Which of 11 films that contain strontium has a band gap of 3.403 eV, within 0.100 eV? The band gap is calculated with PBEsol in the unnamed plane-wave code for one candidate at a time. Values of the mean nearest-neighbour distance for all candidates are available from earlier calculations and appear below.

| candidate | crystal structure | film | mean nearest-neighbour distance (Å) |
|---|---|---|---|
| BaSrRh4Ge4(010) | C2/m | 4.2 Å | 2.54 |
| SrSnS3(010) | Pnma | 7.7 Å | 2.52 |
| SrAlGaSe4(101) | P4/nbm | 9.6 Å | 2.45 |
| Sr2MgSb2(100) | Cmc2_1 | 7.1 Å | 2.98 |
| SrZn2Sb2(11-20) | P-3m1 | 9.0 Å | 2.76 |
| SrO2(100) | Cmcm | 5.2 Å | 1.81 |
| SrN6(010) | Fddd | 11.5 Å | 1.38 |
| Sr2As(100) | I4/mmm | 7.1 Å | 3.18 |
| SrZnGaPt(11-20) | R3m | 4.4 Å | 2.63 |
| Sr2SnO4(110) | Cmce | 13.0 Å | 2.14 |
| Sr2SeO3(100) | – | 10 Å, Se at the surface | 1.95 |

Earlier results for films that contain strontium show that those with a larger mean nearest-neighbour distance mostly have a smaller band gap, which guides the choice among these candidates.

The first candidate is Sr2MgSb2(100), and its band gap comes out as 0.275 eV. Next, because the value is too low, comes SrN6(010), whose mean nearest-neighbour distance of 1.38 Å is smaller. Its result is 3.407 eV. Since this is within the tolerance of the target value, this crystal is the one that was looked for, found after two runs.